Determination of the biaxial strain in the (0001) plane at which Cd7Se2S5 (R3m) attains a given minimum direct gap

Calculations with PBE in SIESTA 5.4.2 are used to determine the biaxial strain in the (0001) plane at which the minimum direct gap of Cd7Se2S5 (R3m) equals 0.668 eV, within 0.010 eV. Calculations can be carried out at the following settings only: -4.5, -3, -1.5 and 0 %.

The search is begun at -3 %, where 0.567 eV is found. As the result lies too low and one run gives no direction, a second calculation is carried out at -1.5 %. It yields 0.631 eV. If the last two points are joined by a straight line, the target is met at roughly -0.6 %. At 0 %, the nearest setting that can be used, the result is 0.666 eV. This is within the tolerance, and the search is ended.

In the table that follows, the runs are reproduced in the sequence in which they were carried out.

\begin{tabular}{lr}
\hline
strain (\%) & minimum direct gap (eV) \\
\hline
-3 & 0.567 \\
-1.5 & 0.631 \\
0 & 0.666 \\
\hline
\end{tabular}